For CdS (zinc blende), the density depends on the biaxial strain in the (001) plane. We look for the setting that gives 4.741 g/cm³, within 0.005 g/cm³, using PET-MAD-S 1.6 in UPET 0.3.1. The available settings are limited to -3.6, -2.4, -1.2 and 0 %. Other settings cannot be computed.

The first run, at 0 %, gives 4.730 g/cm³.

Here the result is too low. Since stretching a crystal usually lowers its density, we can tell where to look rather than guess. The next run uses -1.2 %, and it yields 4.757 g/cm³.

We have now tried -1.2 % and 0 %, which sit next to each other among the settings. Their results lie on either side of 4.741 g/cm³, but neither is close enough. The best we can report is 0 %, with 4.730 g/cm³. A straight line between the two points meets the target at roughly -0.5 %.